### Tuning the minimum direct gap of AlCuI3Br (Cm) through the pressure

It is to be determined at which pressure a minimum direct gap of 0.776 eV ± 0.007 eV is obtained for AlCuI3Br (Cm). LDA calculations are run in CP2K for this. Only the settings 0, 0.5, 1 and 1.5 GPa can be used for the runs.

First, 1.5 GPa is tried. This gives 0.644 eV.

Too low a value was returned by the first run, made at an extreme setting. This left settings on a single side, of which 1 GPa was taken next. It gave 0.687 eV.

From a straight line through the last two results, the target is expected near −0.03 GPa. The run is made at 0 GPa and gives 0.781 eV.

The result lies close enough to the target, and no further runs are needed. In total, three runs were made.